**Finding the thickness of a film with (10-10) faces that gives AlAs (wurtzite) the wanted surface energy**

Goal: find the thickness of a film with (10-10) faces at which AlAs (wurtzite) has a surface energy of 0.623 J/m², give or take 0.004 J/m². Method: PET-OMat-S in UPET 0.3.1. Calculations were possible at 3.5, 7, 10.5 and 14 Å, and at no other settings.

Starting at 10.5 Å gives 0.632 J/m². That's too high, and one run doesn't show which way to go, so the next is at 14 Å. It gives 0.635 J/m². The result got worse, so the next run is on the other side, at 7 Å, with 0.621 J/m². Close enough to the target of 0.623 J/m². Done after three runs.

A summary of each run follows, listed in the order it was done.

| thickness (Å) | surface energy (J/m²) |
|---|---|
| 10.5 | 0.632 |
| 14 | 0.635 |
| 7 | 0.621 |